# A scan over the strain along [001] under uniaxial stress to reach a wanted volume per atom for RuAsP (Pmn2_1)

Our aim is a volume per atom of 15.253 Å³ for RuAsP (Pmn2_1), within 0.010 Å³. The setting to vary is the strain along [001] under uniaxial stress, and each run is a PET-MAD-S 1.6+D3(BJ) calculation in UPET. Runs can be done at -2.25, -1.5, -0.75 and 0 %, but not at any setting in between or beyond.

Our starting point is 0 %, which gives 15.485 Å³. The current result is too high. Given that stretching a crystal usually gives it more volume, the setting −0.75 % is the sensible next step, and it yields 15.407 Å³. A straight line through the last two runs reaches the target at about −2.23 %. The nearest available setting is −2.25 %, which gives 15.248 Å³. That falls close enough to 15.253 Å³, and the search is done.

Here is the full list of runs, kept in the order in which we made them.

| strain (%) | volume per atom (Å³) |
|---|---|
| 0 | 15.485 |
| −0.75 | 15.407 |
| −2.25 | 15.248 |